**Looking through crystals that contain selenium for a wanted maximum zone-centre phonon frequency without LO shift**

Search over 15 crystals that contain selenium for a maximum zone-centre phonon frequency without LO shift of 270 cm⁻¹, to within 8 cm⁻¹. Calculations: rVV10 in the unnamed plane-wave code, one crystal at a time.

Mean nearest-neighbour distance for each candidate, from earlier calculations:

| candidate | structure | mean nearest-neighbour distance (Å) |
|---|---|---|
| Zr4Te3Se3S2 | P3m1 | 2.7462 |
| Ge3SnTe2Se2 | Pm | 2.7410 |
| Ge2TeSe2S | P3m1 | 2.6567 |
| GeSb2Te3Se | R3m | 2.9717 |
| Pt2TeSeS2 | P3m1 | 2.5891 |
| Zr3Se2S4 | P-3m1 | 2.6176 |
| ZrTiSe2S2 | P3m1 | 2.5638 |
| TiSnSeS3 | P3m1 | 2.5532 |
| Sn3Se3S | P2_1/m | 2.7258 |
| Bi4TeSe5 | Cm | 2.9698 |
| ScSiSe3 | R-3 | 2.4030 |
| ZnPbSe2 | P3m1 | 2.6143 |
| Nb3SeS5 | R3 | 2.5138 |
| TaSe5 | Cmcm | 2.5812 |
| WSe2 | P6_3/mmc | 2.5735 |

Within crystals that contain selenium, earlier results suggest that a larger mean nearest-neighbour distance mostly means a lower maximum zone-centre phonon frequency without LO shift. Candidates picked with that in mind.

Run 1: Ge3SnTe2Se2, with a maximum zone-centre phonon frequency without LO shift of 189 cm⁻¹. Since the last result is too low, tried ZnPbSe2 (a smaller mean nearest-neighbour distance, 2.6143 Å) and got 189 cm⁻¹. That is below the target. Moved to a smaller mean nearest-neighbour distance with Nb3SeS5, at 2.5138 Å. Result: 367 cm⁻¹. The last two results, joined by a straight line, meet the target at a mean nearest-neighbour distance of about 2.5686 Å. Of the remaining crystals, ZrTiSe2S2 (2.5638 Å) is closest. It gives 321 cm⁻¹. Result above target. Next candidate Pt2TeSeS2, whose mean nearest-neighbour distance of 2.5891 Å is larger. It gives 265 cm⁻¹. Match found: this is the crystal that was looked for. Search closed.